At which shear strain between [11-20] and [1-100] does the mean nearest-neighbour distance of ScB2 (P6/mmm) reach 2.019 Å, within 0.001 Å? Calculations with LDA in GPAW answer this. Runs can only be done at 0, +0.75, +1.5 and +2.25 %. Nothing in between is available.

A first run at +0.75 % gives a value of 2.015 Å. The first value lies below the target. Which way to move is not yet known, so a second run follows at +2.25 %, with 2.004 Å. Joining the last two results by a straight line gives about +0.20 % for the target. At 0 %, the nearest setting, the result is 2.020 Å. That is close enough to the target of 2.019 Å, so the search stops here after three runs.